GeFe2O4 (spinel): solving for the pressure that yields a given mean nearest-neighbour distance

This search looks for the pressure that brings the mean nearest-neighbour distance of GeFe2O4 (spinel) to 1.864 Å within 0.002 Å, using the unnamed plane-wave code with PBE. Only the following settings are available for runs: 0, 3, 6 and 12 GPa.

The first run, at 0 GPa, gives 1.897 Å. Running 3 GPa next gives 1.887 Å. This setting was chosen because the value was too high and pressure usually brings the atoms closer together.

Going by a straight line through the two latest results, the target should be at roughly 9.9 GPa. So we take 12 GPa, the nearest available, and obtain 1.863 Å. That is close enough to 1.864 Å, and the search ends after three runs.